Goal: among 14 crystals that contain lanthanum, find one whose formation energy is -2.25 eV/atom within 0.10 eV/atom. Method: r2SCAN calculations in the unnamed plane-wave code, one candidate after another.

From earlier calculations, the mean nearest-neighbour distance of every candidate is already known:

```
candidate            mean nearest-neighbour distance (Å)
LiLa2MgAg4 (P4/mmm)                               3.1286
LaAgSO (P4/nmm)                                   2.5297
LaTaO4 (C2/c)                                     1.9829
La4Pt4BiSb3 (P-43m)                               2.9547
LaScIn2O6 (P-6m2)                                 2.1700
La2Pd4AsP3 (Amm2)                                 2.5531
LaZnSbSe (P4/nmm)                                 2.8510
La2YAl3O9 (P4/mmm)                                2.0213
La2O3 (P-3m1)                                     2.4382
La2YTi3O9 (P4/mmm)                                2.1057
Ba2LaTaO6 (Fm-3m)                                 2.2454
La3SnO (Pm-3m)                                    2.7398
LaSc2GaO6 (R3)                                    2.0494
LaYO3 (C2/m)                                      2.2879
```

Among crystals that contain lanthanum, a larger mean nearest-neighbour distance mostly goes with a higher formation energy, as earlier results show. We use this to choose among the candidates. We start with LaScIn2O6, which gives -2.49 eV/atom. To raise the result, we choose a larger mean nearest-neighbour distance. The candidate Ba2LaTaO6 (2.2454 Å) gives -3.35 eV/atom. Here the rule of thumb fails. The result for Ba2LaTaO6 moved away from the target, so the mean nearest-neighbour distance is not the whole story. We keep searching. To raise the result, we choose a larger mean nearest-neighbour distance. The candidate LaAgSO (2.5297 Å) gives -2.24 eV/atom. The value is within the tolerance. This crystal is therefore the one sought, and the search ends after three runs.